**Which of the crystals of three elements has the required minimum direct gap?**

Among 17 crystals of three elements, which one has a minimum direct gap equal to 2.1 eV, to within 0.2 eV? We answer this by calculating the minimum direct gap of candidates in turn, using PBEsol in the unnamed code.

Earlier calculations have provided the formation energy for every candidate. These are collected in the following table.

| candidate | structure | formation energy (eV/atom) |
|---|---|---|
| HfSiO4 | I4_1/a | -3.1912 |
| CsPbF3 | cubic perovskite | -2.4889 |
| ScBN2 | P3m1 | -0.8633 |
| Al5InAs6 | P3m1 | -0.3792 |
| K5AgS3 | P-62m | -0.8265 |
| ZrSnO4 | Cmmm | -2.5855 |
| LiBiO3 | R-3c | -1.2457 |
| In2CdTe4 | I-4 | -0.3221 |
| YAlN2 | P-6m2 | -1.1402 |
| BeTeO4 | I-4 | -1.3951 |
| ScFeO3 | R32 | -2.3289 |
| Mg2CdSe3 | Cc | -0.9972 |
| GaInO3 | Pnma | -1.7417 |
| ScTaO4 | P2_1 | -3.2523 |
| NbGaCl6 | R-3 | -1.1713 |
| Sc2InF9 | Cmmm | -3.4762 |
| AlGa4Sb5 | I-4m2 | -0.1170 |

We are guided by earlier results for crystals of three elements: within this group, a higher formation energy mostly goes with a smaller minimum direct gap. Take GaInO3 first. Its calculated minimum direct gap is 1.8 eV. Too low, so a lower formation energy is wanted. We take ScFeO3 (-2.3289 eV/atom), which yields 1.0 eV. Contrary to the rule of thumb, ScFeO3 takes us further from the target. Clearly the formation energy does not settle the matter alone, and we continue. To bring the value up, we move to HfSiO4, whose formation energy of -3.1912 eV/atom is lower. Its result is 5.0 eV. Drawing a straight line through the two most recent results, we expect the target near a formation energy of -2.5660 eV/atom. The closest remaining candidate is ZrSnO4, at -2.5855 eV/atom, which yields 2.1 eV. This is the crystal that meets the target of 2.1 eV, and we stop after four runs.